## Tuning the ionisation energy of AlSb (wurtzite) by thickness of a film with (10-10) faces

For AlSb (wurtzite) I looked for the thickness of a film with (10-10) faces that gives an ionisation energy of 4.75 eV, accepting a deviation of up to 0.02 eV. The calculations were done with PBEsol in GPAW 26.7.0. For this check, calculations are possible at 3.8, 7.5, 11.3 and 15.1 Å only, and I cannot add intermediate settings.

The first run, at 3.8 Å, gives 5.13 eV. The first run was at the end of the setting range, and its value was too high. With only one direction left, I moved to 7.5 Å, which gave 4.83 eV. Closer, but still short of the target. Going further, to 15.1 Å, gives 4.72 eV. Somewhere between 7.5 Å and 15.1 Å the result should pass the target. At 11.3 Å, inside that range, I get 4.76 eV. This value is acceptable, and I stopped the search.